# Finding the strain along [010] under uniaxial stress that gives NbW (Cmmm) a chosen volume per atom

Below, the strain along [010] under uniaxial stress is varied for NbW (Cmmm) until its volume per atom lies within 0.01 Å³ of 17.08 Å³. The calculations were done in UPET with PET-OMat-S. Calculations are available only at the following settings: -1.5, -0.75, 0, +0.75 and +1.5 %.

The search begins with a run at -0.75 %. The result is 17.05 Å³. Given that the value is too low and that stretching a crystal usually gives it more volume, the appropriate next setting is 0 %. It yields 17.08 Å³. With this result the target of 17.08 Å³ is met, and the search ends.